At which pressure does Cu2WSe2S2 (Fmm2) have a lattice parameter b of 7.7273 Å, within 0.0100 Å? We answer this question with PBE+D3(BJ) calculations in GPAW. The calculations are possible at 0, 2, 4 and 6 GPa and at no other setting.

We begin with a run at 0 GPa, which gives 7.8148 Å.

So far the result is too high. We know that pressure usually shortens the lattice parameters. This points to 2 GPa, which yields 7.7311 Å.

This meets the target of 7.7273 Å within the tolerance, and the search finishes after two runs.